Search over strain along [010] under uniaxial stress for a target volume per atom in Hf5N5O2 (C2/m)

Using VASP 6.6.1 with r2SCAN, we locate the strain along [010] under uniaxial stress at which Hf5N5O2 (C2/m) reaches a volume per atom of 11.39 Å³ to within 0.01 Å³. The available settings are limited to -1.5, -1, -0.5 and 0 %.

The search begins at -0.5 %, which gives 11.45 Å³. We know that stretching a crystal usually gives it more volume. As the present value is too high, the search continues with -1 % and obtains 11.42 Å³. A linear estimate from the last two runs places the target near -1.50 %. We run the closest available setting, -1.5 %, and obtain 11.39 Å³. This lies within the tolerance of the target, and the search ends here.